## Zn7HgTe7Se (Pm): minimum direct gap controlled by strain along [001] under uniaxial stress

At which strain along [001] under uniaxial stress does Zn7HgTe7Se (Pm) attain a minimum direct gap of 0.55 eV, to within 0.01 eV? This was determined from PBEsol calculations performed with GPAW. All structures used here were relaxed beforehand with r2SCAN. Calculations are available only at the following settings: -2, -1, 0, +1 and +2 %.

At +2 %, the calculation gives 0.35 eV. A value below the target at the limiting setting restricted the search to the settings on the opposite side. Accordingly, 0 % was chosen for the second run, and it gave 0.46 eV. A straight line through the last two runs reaches the target at about -1.6 %. The nearest available setting, -2 %, gives 0.55 eV. The result is within the tolerance, so no further runs were required.